# Adjusting share of O replaced by N to reach a target lattice parameter b in Ta2O5 (Cmmm)

We want the share of O replaced by N at which Ta2O5 (Cmmm) has a lattice parameter b of 13.167 Å, to within 0.002 Å. The runs below use PET-OMat-S in UPET 0.3.1. Only the settings 0, 2, 3.33 and 5 % can be used here, so any value in between has to be judged from these runs.

A first calculation at 5 % returns 13.126 Å.
Starting from an extreme setting, the first result was too low. Settings on that side are exhausted by definition, so we move inward to 3.33 %. The result there is 13.129 Å.
Right direction, not far enough. At 2 %, further along, we get 13.145 Å.
A straight line through the last two runs reaches the target at about 0.2 %. The nearest available setting is 0 %, which gives 13.167 Å.
This is acceptably close to the target of 13.167 Å, so the search is complete.